**Selecting one of the crystals of three elements by its minimum direct gap**

In this exercise, the minimum direct gap of 16 crystals of three elements is calculated candidate by candidate with LDA in Quantum ESPRESSO, until one is found at 3.646 eV within 0.090 eV. The geometries were not optimized anew: they had been relaxed beforehand with rev-vdW-DF2.

The mean atomic mass of each candidate is already known and is listed below.

| candidate | structure | mean atomic mass (u) |
|---|---|---|
| Pb3SeO6 | Cmcm | 79.7 |
| WMoTe4 | P-6m2 | 131.7 |
| Mo2Te3S | P3m1 | 101.1 |
| Ge2Sb2Te5 | P-3m1 | 114.1 |
| Ge2SeS | Pmc2_1 | 64.1 |
| CdPbBr4 | P2/m | 106.5 |
| AlBN2 | Pmmn | 16.5 |
| ZnPbS2 | P-6m2 | 84.2 |
| Pb3TeO6 | Cmcm | 84.5 |
| ZnPtO2 | P4/nmm | 73.1 |
| Ge3SnS4 | Pm | 58.1 |
| Ga2PBr | R3m | 62.6 |
| Ge2SeS | Pmn2_1 | 64.1 |
| GeSnSe2 | Pmc2_1 | 87.3 |
| MgSnS2 | P4mm | 51.8 |
| MgGe2O3 | P4mm | 36.3 |

The choice is guided by a tendency seen in earlier results for crystals of three elements: a higher mean atomic mass mostly goes with a smaller minimum direct gap. For Ge2SeS (Pmc2_1), the first candidate, the minimum direct gap is found to be 1.018 eV. Too low a value calls for a lower mean atomic mass. The next candidate is AlBN2, at 16.5 u, and it yields 3.698 eV. This meets the requirement, and the search is complete after two runs.